Task: set the strain along [100] under uniaxial stress so that the volume per atom of TaNbP2 (Pmm2) is 15.61 Å³, within 0.01 Å³. Method: PBEsol. Program: CP2K 2026.2. Calculations can be done at -1, -0.5, 0, +0.5 and +1 % and at no other setting.

The search starts at +1 %. The result is 15.75 Å³. The value is too high. We know that stretching a crystal usually gives it more volume. So we move to +0.5 %. The result is 15.72 Å³. From the last two runs, a straight line puts the target at about −1.33 %. At −1 %, the closest setting, the run gives 15.61 Å³. This is close enough. The search stops.